**Required share of Br replaced by Cl for a given band gap of Cs2SnPbBr6 (Fm-3m)**

This memo records a search for the share of Br replaced by Cl at which Cs2SnPbBr6 (Fm-3m) reaches a band gap of 1.33 eV, give or take 0.01 eV. All runs use r2SCAN in VASP 6.6.1. For this check, calculations are possible at 0, 33.3, 66.7, 83.3 and 100 % only, and I cannot add intermediate settings.

Starting point: 0 %, with a result of 1.31 eV. I began at one end of the available settings. The value was too low, so the only settings left to try were on one side, and I continued with 33.3 %. It gave 1.33 eV. That meets the target within tolerance. I ended the search after two runs.